The task is to locate the biaxial strain in the (001) plane for which the Fermi velocity of AlFeRe2 (Pmmm) equals 3.39 ×10⁵ m/s, with a tolerance of 0.01 ×10⁵ m/s. All runs use PBEsol in VASP. Runs can be carried out at -2.25, -1.5, -0.75 and 0 %, and at no other settings.

For the first run, at -2.25 %, the value obtained is 3.25 ×10⁵ m/s. Because the opening run at the extreme end of the range already produced a value below the target, the search could move in one direction only. At -0.75 % the result was 3.39 ×10⁵ m/s. Since the target of 3.39 ×10⁵ m/s is met within the tolerance, the search stops here.